The target is an effective hole mass of 2.05 mₑ, within 0.03 mₑ, among 10 crystals that contain indium. The effective hole mass is obtained for one candidate at a time from WC calculations in FLEUR. Prior to these calculations, all structures were relaxed with PBEsol.

Values of the minimum direct gap, known from earlier calculations, are tabulated below for all candidates.

```
candidate	structure	minimum direct gap (eV)
Sc4InN5	I4/m	1.459
ScInN2	P-4m2	1.929
Al3InAs2P2	Pmm2	1.265
Sc6GaInN8	C2/m	0.586
ScIn2N3	P-3m1	1.181
YInO3	R3c	2.752
RbInTe2	I4/mcm	1.290
Cs2InBiF6	Fm-3m	1.901
Sc2InN3	P-3m1	2.083
InBN2	P-4m2	0.766
```

The choice is guided by earlier results for crystals that contain indium, in which those with a larger minimum direct gap mostly also have a larger effective hole mass.

For ScInN2, the first candidate, the calculated effective hole mass is 1.10 mₑ. As the value falls short of the target, the next candidate is chosen with a larger minimum direct gap. This is YInO3 (2.752 eV), which yields 2.03 mₑ. The result matches the target of 2.05 mₑ, so this is the crystal that was looked for.